The workflow varies the biaxial strain in the (001) plane for ZnAlGaO4 (Imma). It stops when the calculated volume per atom is within 0.020 Å³ of 10.058 Å³. All runs use PBEsol in VASP 6.6.1. Calculations are restricted to the settings -2.4, -1.2, 0, +1.2 and +2.4 %.

A first calculation is made at 0 %. It returns 9.943 Å³. The current value is too low. It is known that stretching a crystal usually gives it more volume. The search therefore moves to +2.4 %, which gives 10.147 Å³. A linear estimate from the last two runs puts the target near +1.4 %. The closest setting that can be used is +1.2 %. It gives 10.046 Å³. The result is close enough to the target. The search finishes after three runs.